For Li2O (antifluorite), we search for the thickness of a film with (311) faces that brings the mean nearest-neighbour distance to 1.8424 Å within 0.0070 Å. Each run is an HSE06 calculation in the unnamed plane-wave code. The choice is limited to 5.5, 9.7, 13.8 and 18 Å. Runs at other settings are not possible.

At 13.8 Å, the first calculation gives 1.8811 Å.

The value is above the target. With only one point we cannot tell the direction, so we try 18 Å next and get 1.9006 Å.

We reverse direction and run at 9.7 Å, which gives 1.8469 Å.

That is close enough to the target of 1.8424 Å, and the search stops after three runs.